We want to find the share of Br replaced by Cl at which Cd3Br4F2 (I4/mmm) has an electronic permittivity of 3.400, give or take 0.020. The runs use PBEsol in the unnamed plane-wave code. Keep in mind that calculations can be run only at 0, 25, 50, 75 and 100 %, so the answer has to be one of these settings.

Our starting point is 75 %, which gives 3.036.

Too low so far. We need a second point to see the trend, and a run at 100 % gives 2.908.

From the last two runs, a linear estimate gives about 4 %. At 0 %, the nearest available setting, the result is 3.386.

With this result inside the tolerance, the search is complete. It took three runs in total.

All runs from this section are summarised below, listed in the order in which they were done.

```
share replaced (%)  electronic relative permittivity
75                                             3.036
100                                            2.908
0                                              3.386
```